# Search for the biaxial strain in the (0001) plane that gives MgCdTe2 (R3m) the wanted band gap

At which biaxial strain in the (0001) plane does the band gap of MgCdTe2 (R3m) reach 2.192 eV, within 0.003 eV? This was determined with HSE06 calculations in VASP 6.6.1. Before these calculations, the structures had been relaxed with PBEsol. Runs are restricted to -0.75, 0, +0.75 and +1.5 %.

The search begins at 0 %, where the result is 2.184 eV. With the result too low and no direction yet known, a second calculation at +0.75 % gives 2.147 eV. Because the previous change moved the result away from the target, the setting is taken to the opposite side, -0.75 %, giving 2.198 eV. Between the adjacent settings -0.75 % and 0 % the results enclose 2.192 eV without either lying within the tolerance. A linear estimate between them gives about -0.43 %. The closest of the computed results is 2.198 eV, obtained for -0.75 %.